### Search among crystals of space group P-3m1 for a given density

The question is which of 12 crystals of space group P-3m1 has a density of 1.84 g/cm³, within 0.30 g/cm³. The density is calculated with PW91 in GPAW 26.7.0, one candidate after the other.

Known mean atomic mass of each candidate:

| candidate | mean atomic mass (u) |
|---|---|
| CdPb2Se3 | 127.29 |
| La2O3 | 65.16 |
| Al3Pt2 | 94.22 |
| HgPb2Se3 | 141.98 |
| AlInCu2O4 | 41.61 |
| SrAl2Si2 | 39.55 |
| TiMoN2 | 42.96 |
| Pt2Si3 | 94.88 |
| Ga3Pt2 | 119.87 |
| BaCd2As2 | 102.40 |
| SiSn | 73.40 |
| CsLi3S2 | 36.31 |

For crystals of space group P-3m1, earlier results link the two properties. Those with a higher mean atomic mass mostly have a higher density. The next candidate is chosen on this basis.

The search begins with Pt2Si3, which gives 9.58 g/cm³. Above the target, so we move to a lower mean atomic mass. CsLi3S2 has 36.31 u and gives 1.78 g/cm³. This is the one that was looked for. The search stops after two runs.